Search among 13 crystals of three elements for an elastic constant C44 of 43 GPa (tolerance 2 GPa). Each candidate run separately, PET-MAD-S 1.6 in UPET.

Earlier calculations give the following volume per atom for the candidates.

| candidate | structure | volume per atom (Å³) |
|---|---|---|
| AgInTe2 | I-42d | 34.05 |
| Al5As2P3 | R3m | 21.46 |
| Zn3Te2S | I4/mmm | 21.93 |
| SrPdP | P6_3/mmc | 21.95 |
| InCu4Sn | F-43m | 14.95 |
| K4CdSb2 | R-3m | 44.91 |
| MgSn2P2 | R-3m | 22.56 |
| SrNbO3 | cubic perovskite | 13.18 |
| Al2GaP3 | P3m1 | 20.43 |
| Sc2InN3 | P4/mmm | 11.75 |
| Li2AlRu | F-43m | 13.31 |
| Si6Ge7Sn | R3m | 22.37 |
| La3AgIr8 | R3m | 18.68 |

The choice of candidates relies on earlier results for crystals of three elements, in which a larger volume per atom has mostly come with a lower elastic constant C44.

1. First candidate: Si6Ge7Sn. Elastic constant C44: 38 GPa.
2. To bring the result up, Al5As2P3 is calculated next, with a smaller volume per atom of 21.46 Å³. It gives 39 GPa.
3. This is too low, so the next candidate has a smaller volume per atom: Al2GaP3, with 20.43 Å³. It gives 42 GPa.

That meets the target of 43 GPa, so this crystal is the one looked for. Stopped after three runs.